## Screening the band gap of crystals that contain zinc

Among 13 crystals that contain zinc, we seek one whose band gap is 1.9 eV within 0.1 eV, calculating candidates one by one with HSE06 in VASP 6.6.1.

The mean atomic mass of each candidate is already known and listed below.

| candidate | structure | mean atomic mass (u) |
|---|---|---|
| ZnMoO4 | P2/c | 37.6 |
| ZnSiSbAs | I2_12_12_1 | 72.5 |
| ZnCu2SiTe4 | I-42m | 91.4 |
| ZnSnPbSe3 | P3m1 | 104.7 |
| ZnSiAsP | I2_12_12_1 | 49.8 |
| ZnAg2SnS4 | I-42m | 66.0 |
| Zn2BeTeSe2 | P3m1 | 70.9 |
| MgZnS2 | P3m1 | 38.5 |
| Cu2ZnSnS4 | I-42m | 54.9 |
| Mg3ZnSe2S2 | Cmm2 | 45.0 |
| ZnSnO3 | I4/mcm | 46.4 |
| Zn3Cd2Se4S | R3m | 76.9 |
| ZnAlNO | Pmc2_1 | 30.6 |

The choice is guided by earlier results for crystals that contain zinc: in these, a higher mean atomic mass mostly comes with a smaller band gap.

First, Mg3ZnSe2S2 is calculated, giving a band gap of 3.5 eV. The value is too high, which points to a higher mean atomic mass. The next candidate, Zn3Cd2Se4S at 76.9 u, gives 1.8 eV. This crystal meets the target of 1.9 eV, so the search ends after two runs.